PBE calculations in the unnamed plane-wave code are used to identify, among 9 crystals of space group R-3c, a crystal whose minimum direct gap equals 3.189 eV within 0.200 eV. One candidate is calculated at a time.

For each candidate, the formation energy obtained in earlier calculations is summarised in the table below.

```
candidate	formation energy (eV/atom)
Ga2S3	-0.5029
Al2O3	-2.9821
Rh2O3	-0.6668
YGaO3	-2.6220
LiTaO3	-2.6947
ScGaO3	-2.5609
AlGaO3	-2.2982
LaGaO3	-2.6438
YAlO3	-3.2716
```

Candidates are selected on the basis that, for crystals of space group R-3c, earlier results mostly link a higher formation energy with a smaller minimum direct gap. YAlO3 is calculated first and gives 5.097 eV. Since this result is too high, a crystal with a higher formation energy is selected next: AlGaO3, with -2.2982 eV/atom, which gives 2.871 eV. The target is estimated at a formation energy of about -2.4373 eV/atom by a straight line through the last two points, and ScGaO3, with -2.5609 eV/atom, is the closest remaining choice. It gives 3.134 eV. This result is within the tolerance, so this crystal was identified as the one sought.